At which strain along [100] under uniaxial stress does the transverse strain of Nb6C5 (C2/m) come to 0.3 %, within 0.1 %? Calculations with PBE in Quantum ESPRESSO 7.5 answer this. The settings that can be run are -2.4, -1.2, +1.2 and +2.4 %, and nothing in between.

A first calculation at +2.4 % yields -0.5 %. So far the result is too low, and it is known that a crystal that is stretched in one direction usually shrinks across it. The search therefore continues with +1.2 % and obtains -0.3 %. A straight line through the last two runs reaches the target at about -2.4 %. The nearest available setting is -2.4 %, which gives 0.6 %. Taking a straight line through the last two points, the target falls at about -1.2 %. Running at the nearest setting, -1.2 %, gives 0.3 %. This result lies within the tolerance, and the search ends here.